Searching crystals of space group Cm for a chosen band gap

Among 10 crystals of space group Cm, we look for one with a band gap of 3.51 eV, within 0.07 eV. The band gap is calculated with mBJ using VASP, for one candidate after another. Before these calculations, the structures had been relaxed with another method, PBEsol. Each candidate's mean atomic mass is known in advance. The values are as follows.

```
candidate    mean atomic mass (u)
MgZn3Hg2Te6                 115.6
GaAlP2                       39.7
AlGa3In2Sb6                  99.7
NaLiAs2Se4                   62.0
MnZnS2                       46.1
Mg2GeSnO6                    33.6
Zn3HgS4                      65.6
MgZn3Hg2Se6                  91.3
InPN2O                       38.0
MgZn3Hg2S6                   67.8
```

Since earlier results for crystals of space group Cm show that a higher mean atomic mass mostly goes with a smaller band gap, we can use the mean atomic mass to guide the choice.

1. The first candidate is AlGa3In2Sb6, with a band gap of 0.63 eV.
2. Below the target: a lower mean atomic mass is needed, and InPN2O, at 38.0 u, gives 3.48 eV.

This matches the target within the tolerance, so this crystal is the one we were looking for.